**Crystals that contain sulfur with a prescribed band gap**

The target is a band gap of 2.69 eV, within 0.10 eV, among 11 crystals that contain sulfur. Each candidate is calculated in turn with HLE16, using VASP 6.6.1. The geometries used here come from an earlier relaxation with r2SCAN. The table lists the candidates with their known mean atomic masses.

```
candidate          mean atomic mass (u)
BeS (zinc blende)                    21
Mg2TeS (I-42d)                       52
Mg2GaAgS4 (I-42m)                    44
Mg6SeS5 (P-62m)                      32
Ta2S5 (C2/c)                         75
Mg2GaAuS4 (I-42m)                    55
Mg3ZnS4 (P-43m)                      33
Zn3HgSeS3 (P3m1)                     71
Ca2TeS (R-3m)                        60
HfS2 (Fd-3m)                         81
Ba2HfS4 (I4/mmm)                     83
```

In earlier results for crystals that contain sulfur, crystals whose mean atomic mass is higher mostly had a smaller band gap. The search follows this rule within the family.

Starting with HfS2 gives 1.12 eV. The value is below the target. A candidate with a lower mean atomic mass, Ca2TeS at 60 u, gives 2.30 eV. From a linear estimate the target lies near a mean atomic mass of 53 u. Among the candidates left, Mg2TeS at 52 u is closest. It returns 3.57 eV. The last two points, taken on a straight line, suggest a mean atomic mass of about 58 u. The best remaining match is Mg2GaAuS4, with 55 u, and its result is 2.65 eV. That value meets the target of 2.69 eV, so this crystal is the one looked for.